**Screening crystals of space group C2 for a wanted value of electronic permittivity**

Question: which of these 10 crystals of space group C2 reaches an electronic permittivity of 9.6, within 0.3? I answer it by calculating candidates one by one with PBE in the unnamed code. The table below shows the band gap for every candidate, taken from earlier calculations.

\begin{tabular}{lr}
\hline
candidate & band gap (eV) \\
\hline
Al2AsP & 1.44 \\
Ge2Se3S & 1.75 \\
Al7InAs2P6 & 1.59 \\
Sc4AlGaN6 & 0.78 \\
ZnHg2S3 & 1.61 \\
Y2Sc3AlN6 & 0.51 \\
GeSn3F8 & 3.44 \\
Ge3SnF8 & 3.82 \\
Y3ScAl2N6 & 0.69 \\
Sc4AlInN6 & 1.08 \\
\hline
\end{tabular}

Among crystals of space group C2, a larger band gap has mostly gone with a lower electronic permittivity in earlier results, and this guides my choice. I start with Ge2Se3S, whose electronic permittivity comes out as 6.8. To bring the value up I need a smaller band gap, so I calculate Y2Sc3AlN6 (0.51 eV) and find 10.0. I draw a straight line through the last two results. It meets the target at a band gap near 0.67 eV, so I take Y3ScAl2N6, with 0.69 eV, and get 9.0. After three runs, the results and the rule that guided the search place the wanted crystal at a band gap between 0.51 eV and 0.69 eV. None of the candidates I have not yet tried has a band gap in that range, so the search ends without a match. The closest result I obtained was that of Y2Sc3AlN6, at 10.0.